# Searching crystals that contain bismuth for a target Young's modulus

Which of 12 crystals that contain bismuth reaches a Young's modulus of 88.53 GPa, within 3.00 GPa? We answer this with PBE in VASP 6.6.1, calculating one candidate at a time. The following table lists the mean nearest-neighbour distance for each candidate, taken from earlier calculations.

```json
[
  {"candidate": "BiSb", "structure": "P2_1/m", "mean nearest-neighbour distance (Å)": 2.994},
  {"candidate": "Sr6BiSbN2", "structure": "Fm-3m", "mean nearest-neighbour distance (Å)": 2.835},
  {"candidate": "LaAl2BiO6", "structure": "P4/mmm", "mean nearest-neighbour distance (Å)": 2.056},
  {"candidate": "Bi3Sb5", "structure": "R3m", "mean nearest-neighbour distance (Å)": 2.984},
  {"candidate": "K3Bi", "structure": "P6_3/mmc", "mean nearest-neighbour distance (Å)": 3.633},
  {"candidate": "Mg2CdBiCl3", "structure": "P4/mmm", "mean nearest-neighbour distance (Å)": 2.806},
  {"candidate": "CsK3Ag2Bi2", "structure": "Pm", "mean nearest-neighbour distance (Å)": 3.283},
  {"candidate": "DyPtBi", "structure": "half-Heusler", "mean nearest-neighbour distance (Å)": 2.935},
  {"candidate": "TlBi2", "structure": "P6/mmm", "mean nearest-neighbour distance (Å)": 3.357},
  {"candidate": "K2Mg2BiSb", "structure": "P4mm", "mean nearest-neighbour distance (Å)": 3.204},
  {"candidate": "SrMg2Bi2", "structure": "P-3m1", "mean nearest-neighbour distance (Å)": 3.065},
  {"candidate": "TaSn2BiO6", "structure": "R-3", "mean nearest-neighbour distance (Å)": 2.128}
]
```

This trend holds for crystals that contain bismuth in earlier results: as the mean nearest-neighbour distance gets larger, the Young's modulus mostly gets lower. It guides which candidate comes next.

The search begins with TaSn2BiO6, which gives 92.28 GPa. That is too high, so the next candidate has a larger mean nearest-neighbour distance: Sr6BiSbN2, at 2.835 Å. It gives 87.70 GPa. That matches the target of 88.53 GPa within the tolerance, and the search ends after two runs.